Among 10 crystals with the zinc-blende structure, the aim is a band gap of 3.55 eV (tolerance 0.10 eV). Candidates are calculated one by one using G0W0@LDA in ABINIT 10.8.3. Before the calculations, each crystal structure was relaxed with PBE. Each candidate's mean atomic mass, known in advance, is given in the table.

```
candidate  mean atomic mass (u)
MgS                          28
ZnO                          41
ZnS                          49
BeS                          21
ZnTe                         96
AlN                          20
ZnSe                         72
LiCl                         21
ScN                          29
SnC                          65
```

Among crystals with the zinc-blende structure, previous calculations indicate that those with a higher mean atomic mass tend to have a smaller band gap. The search uses this trend.

The first candidate is ZnS, with a band gap of 3.19 eV. This is too low, so a crystal with a lower mean atomic mass follows: ZnO, with 41 u. It gives 1.99 eV. ZnO departs from the rule of thumb, as its result lies further from the target. Factors beyond mean atomic mass play a role. Since the value lies below the target, we choose BeS, a crystal with a lower mean atomic mass (21 u). It returns 4.68 eV. A straight line through the last two results puts the target at a mean atomic mass of about 29 u. Of the remaining candidates, ScN comes nearest (29 u) and gives 3.57 eV. The search concludes with this crystal, which matches the target.